# Picking a crystal by its volume per atom from crystals of three elements

I look among 12 crystals of three elements for one with a volume per atom of 23.54 Å³, within 0.50 Å³. Each candidate is calculated separately with SevenNet-0 in SevenNet.

I list the known mean atomic mass for each candidate here.

| candidate | mean atomic mass (u) |
|---|---|
| TaAlO4 (C2/m) | 45.32 |
| YBrO (P4/nmm) | 61.60 |
| Cd3SnO (Pm-3m) | 94.39 |
| ScInO3 (C2/m) | 41.55 |
| Ca3PbO (Pm-3m) | 68.69 |
| Si5SnC6 (P3m1) | 27.60 |
| ScCuS2 (I-42d) | 43.16 |
| Ga2InSb3 (Cm) | 103.26 |
| Li2SeO4 (Cmcm) | 22.41 |
| FePI (Pmn2_1) | 71.24 |
| ZrSi3O8 (C2/m) | 25.29 |
| ZrGeO4 (Pmma) | 37.98 |

In earlier results for crystals of three elements, the mean atomic mass and the volume per atom mostly rise together: a higher mean atomic mass usually means a larger volume per atom. I let this guide the search. I start with Li2SeO4. The calculation gives 11.35 Å³. I need a higher value, so I go to a crystal with a higher mean atomic mass. For Ca3PbO, with 68.69 u, I get 23.28 Å³. So this crystal is the one I wanted, and I stop here.